For Zr3Ti4NbSi8 (Pmm2), which biaxial strain in the (001) plane brings the mean nearest-neighbour distance to 2.6211 Å, within 0.0040 Å? We calculate it with PBE, using VASP 6.6.1. Any run has to use one of -1.6, -0.8, 0, +0.8 and +1.6 %. Settings in between are not available.

The first run, at 0 %, gives 2.6444 Å.

We are too high at the moment. We know that stretching a crystal usually moves its atoms apart. That points to -0.8 %, which gives 2.6235 Å. The result matches 2.6211 Å within the tolerance, which ends the search after two runs.